# Finding the biaxial strain in the (001) plane that gives SiGe (Pmna) the wanted band gap

Goal: find the biaxial strain in the (001) plane that brings the band gap of SiGe (Pmna) to 0.45 eV, give or take 0.02 eV. Method: r2SCAN, code: GPAW. Only -3, -2, -1 and 0 % are available as settings for a run.

We start at 0 % and get 0.66 eV. With the first run at an end of the range and its value too high, there is just one side left to search. Next in line is -1 %, giving 0.57 eV. Drawing a straight line through the last two points puts the target near -2.3 %. So we go to -2 %, which gives 0.44 eV. That meets the target of 0.45 eV within the tolerance, so no further runs are needed.

For reference, here are all the runs from this entry, in the order they were done.

```
strain (%)  band gap (eV)
0                    0.66
-1                   0.57
-2                   0.44
```